Our question is simple to state: what pressure brings the volume per atom of Mo (bcc) to 15.78 Å³, to within 0.02 Å³? Calculations with PBE in CP2K will tell us. Runs are available at 0, 2, 4, 6 and 8 GPa and at no other settings.

Starting at 0 GPa, the calculation returns 15.91 Å³.

A value that is too high can be corrected with some basic physics: pressure lowers the volume per atom. So we move to 4 GPa. This gives 15.67 Å³.

Drawing a straight line through the last two results, we expect the target near 2.2 GPa. We run at 2 GPa, the closest setting we can use, and get 15.79 Å³.

We are now close enough to the target of 15.78 Å³, and the search is complete after three runs.